# Screening sheets that contain germanium by band gap

Among 13 sheets that contain germanium, we look for one with a band gap of 0.40 eV ± 0.10 eV. Candidates are calculated one by one with rVV10 in the unnamed plane-wave code.

The table lists the mean nearest-neighbour distance of each candidate, taken from earlier calculations.

| candidate | form | mean nearest-neighbour distance (Å) |
|---|---|---|
| Sc2GeTe3Se | single layer | 2.8279 |
| Ge2Te3 | single layer | 2.6769 |
| Ge4NClF4 | single layer | 1.9991 |
| GeSnSe2 | 2 layers | 2.6648 |
| GeSb2Te2Se2 | 2 layers | 2.9130 |
| GeBi2Te2S2 | single layer | 2.8864 |
| MgGeSn2O4 | single layer | 2.0541 |
| GeSnF4 | single layer | 2.0077 |
| InGeTe3 | single layer | 2.6868 |
| GeSe | single layer | 2.5808 |
| GeSb2Te3Se | 2 layers | 2.9707 |
| GeBiTe3 | 2 layers | 2.7254 |
| GeBi2Te3Se | parallel, Se over Te | 3.0159 |

The choice follows a trend from earlier results for sheets that contain germanium: where the mean nearest-neighbour distance is larger, the band gap is mostly smaller. We begin with GeSnF4. Its band gap comes out as 3.91 eV. The value is too high. Moving to a larger mean nearest-neighbour distance, we take GeBi2Te3Se, whose mean nearest-neighbour distance is 3.0159 Å, and obtain 0.00 eV. The last two results, joined by a straight line, point to a mean nearest-neighbour distance of roughly 2.9128 Å. Among those left, GeSb2Te2Se2 is closest at 2.9130 Å, and its result is 0.00 eV. The result lies below the target. A crystal with a smaller mean nearest-neighbour distance comes next, Sc2GeTe3Se (2.8279 Å), and gives 0.00 eV. The last result is below the target, so GeBiTe3 follows, whose mean nearest-neighbour distance of 2.7254 Å is smaller. It yields 0.45 eV. That matches the target of 0.40 eV, and the search among the crystals stops here.